The goal is a minimum direct gap of 2.6 eV, within 0.1 eV, among 9 crystals that contain magnesium. We calculate candidates one by one with r2SCAN+D3(BJ) in the unnamed plane-wave code.

We start from the volume per atom of each candidate, which earlier calculations provide. These values appear in the table below.

| candidate | structure | volume per atom (Å³) |
|---|---|---|
| MgSn3O4 | Pmm2 | 17.102 |
| MgGeP2 | I-42d | 21.730 |
| MgCdH4O4 | C2/m | 8.794 |
| MgHfO3 | R-3 | 11.350 |
| MgH6C2 | P2_1/c | 8.312 |
| Mg6Se5S | R3 | 25.233 |
| MgZnHgTe3 | Imm2 | 31.927 |
| MgZn2Te3 | Imm2 | 29.718 |
| MgSc2Se4 | R-3m | 27.235 |

Earlier results for crystals that contain magnesium show that those with a larger volume per atom mostly have a smaller minimum direct gap. We use this to guide the choice.

Our first calculation, for MgHfO3, yields 5.6 eV. This is too high, so we move to a crystal with a larger volume per atom: MgZnHgTe3, with 31.927 Å³. It gives 1.2 eV. From the last two points, a straight line gave about 25.380 Å³ for the volume per atom at the target. Mg6Se5S, with 25.233 Å³, was nearest among those left and gave 3.5 eV. Fitting a straight line to the last two results gives about 27.852 Å³ for the volume per atom. The closest candidate left is MgSc2Se4 (27.235 Å³), which yields 2.2 eV. This search finds no match. Going by the results and the rule that guides the search, the wanted volume per atom lies between 25.233 Å³ and 27.235 Å³. None of the candidates we have not yet tried fall in that window. The best result remains MgSc2Se4's, at 2.2 eV.